Finding a crystal with a chosen maximum gap near the Fermi level among cadmium-doped crystals

We search 12 cadmium-doped crystals for a maximum gap near the Fermi level of 2.8 eV, within 0.2 eV. Each candidate needs its own calculation. These use PBEsol in GPAW. The table below lists the change in volume per atom of each candidate from earlier calculations.

| candidate | crystal structure | defect | change in volume (%) |
|---|---|---|---|
| NaHF2 | R-3m | Cd-doped, cell of 32 atoms | 4.1 |
| MgZnSiO4 | I2_12_12_1 | Cd-doped, cell of 28 atoms | 2.6 |
| La2SO2 | P-3m1 | Cd-doped, cell of 30 atoms | -0.7 |
| GaAlSb2 | R3m | Cd-doped, cell of 28 atoms | 0.8 |
| AlAs | zinc blende | Cd-doped, cell of 32 atoms | 1.0 |
| AlF3 | Cmcm | Cd-doped, cell of 24 atoms | 4.2 |
| In2O3 | R-3c | Cd-doped, cell of 30 atoms | 0.6 |
| Al3Ga2InAs6 | Cm | Cd-doped, cell of 24 atoms | 1.2 |
| AlGa2As3 | P3m1 | Cd-doped, cell of 36 atoms | 0.9 |
| AlN | zinc blende | Cd-doped, cell of 54 atoms | 1.5 |
| LiAlS2 | P3m1 | Cd-doped, cell of 36 atoms | 1.2 |
| Ga2TeS2 | I4_1md | Cd-doped, cell of 30 atoms | 1.4 |

We know something about cadmium-doped crystals from earlier results. Their change in volume per atom and maximum gap near the Fermi level mostly rise together. So a candidate with a larger change in volume per atom likely has a larger maximum gap near the Fermi level.

We begin with Cd-doped Ga2TeS2, which gives 1.9 eV.

The last result is too low. We therefore try Cd-doped MgZnSiO4, whose change in volume per atom of 2.6 % is larger. This gives 3.1 eV.

Too high. We move to a smaller change in volume per atom and choose Cd-doped AlN (1.5 %). The result is 2.7 eV.

Cd-doped AlN meets the target with 2.7 eV. The search took three runs.